The search covers 15 crystals of three elements and looks for a formation energy of -1.2105 eV/atom, allowing 0.0600 eV/atom. Candidates are calculated singly with PBEsol, using SIESTA. The table below lists the mean nearest-neighbour distance of each candidate, as known from earlier calculations.

```
candidate                  mean nearest-neighbour distance (Å)
GaB2N3 (Imm2)                                            1.628
La3InN (Pm-3m)                                           2.756
MgCu3O4 (Pm-3m)                                          2.096
InAg9Sn2 (P2)                                            2.894
Zn3Cu2O5 (R3m)                                           1.946
TiWN2 (P-6m2)                                            2.145
AuSbSe2 (R3m)                                            2.748
SnS2O6 (Pa-3)                                            1.638
YGaRh3 (cubic perovskite)                                2.450
Ag3Au3Bi2 (Pmm2)                                         2.897
Zr2SN2 (P6_3/mmc)                                        2.259
WMoN2 (Amm2)                                             2.161
MgSiN2 (R3m)                                             1.794
Na2SeO (P31m)                                            2.119
HfAlPd2 (P6_3/mmc)                                       2.631
```

In earlier results for crystals of three elements, crystals whose mean nearest-neighbour distance is larger mostly have a formation energy that is higher, which serves as a guide for the selection.

Starting the search, YGaRh3 is calculated first and gives -0.0725 eV/atom. Since the result lies above the target, a crystal with a smaller mean nearest-neighbour distance is taken next: SnS2O6, at 1.638 Å, which gives -1.2142 eV/atom. This crystal satisfies the target within the tolerance, which ends the search after two runs.